This search looks for the biaxial strain in the (001) plane at which the strain normal to the plane of SiO2 (rutile) equals -0.7 % within 0.2 %. Each run is a PET-OMat-S calculation in UPET 0.3.1. The available settings are -3, -1.5, +1.5 and +3 %. I cannot run the calculation at any other value.

Starting at -1.5 %, I get 0.8 %. So far the result has been too high. A crystal that is stretched in a plane usually gets thinner across it, which is why I chose +3 % for the next run. The result was -1.4 %. Drawing a straight line through the last two points, I expect the target at about +1.6 %. The run at +1.5 %, the nearest setting, gives -0.7 %. The search is complete after three runs, as the result falls within the tolerance.

I collect all of the runs in the following table, in the order in which they were made.

\begin{tabular}{lr}
\hline
strain (\%) & normal strain (\%) \\
\hline
-1.5 & 0.8 \\
3 & -1.4 \\
1.5 & -0.7 \\
\hline
\end{tabular}